### A wanted minimum direct gap among crystals that contain lutetium: work so far

This search covers 9 crystals that contain lutetium. The target is a minimum direct gap of 2.90 eV, with a tolerance of 0.07 eV, and I calculate the candidates singly with RPBE in GPAW 26.7.0. The starting point was a set of structures relaxed earlier with PBE. For every candidate I already have the mean atomic mass, given in this table.

```json
[
  {"candidate": "LaLuAl2O6", "structure": "P4/mmm", "mean atomic mass (u)": 46.38},
  {"candidate": "LuScSi2O7", "structure": "C2", "mean atomic mass (u)": 35.28},
  {"candidate": "La2LuScO6", "structure": "Pm", "mean atomic mass (u)": 59.37},
  {"candidate": "LuNbO4", "structure": "P2_1", "mean atomic mass (u)": 55.31},
  {"candidate": "LuScO3", "structure": "P2/m", "mean atomic mass (u)": 53.58},
  {"candidate": "Lu2Si2O7", "structure": "C2/m", "mean atomic mass (u)": 47.10},
  {"candidate": "Lu3GaO6", "structure": "R3", "mean atomic mass (u)": 69.06},
  {"candidate": "LaLu2BiO6", "structure": "Pm", "mean atomic mass (u)": 79.38},
  {"candidate": "LuYAl2O6", "structure": "R32", "mean atomic mass (u)": 41.38}
]
```

To choose the next candidate, I relied on earlier results for crystals that contain lutetium: in these, a higher mean atomic mass mostly comes with a smaller minimum direct gap.

1. First I calculated LaLuAl2O6, and the minimum direct gap is 3.52 eV.
2. The value is above the target. I therefore chose LuNbO4, with its higher mean atomic mass of 55.31 u, and got 2.94 eV.

With this result, I have found the crystal I was looking for, after two runs.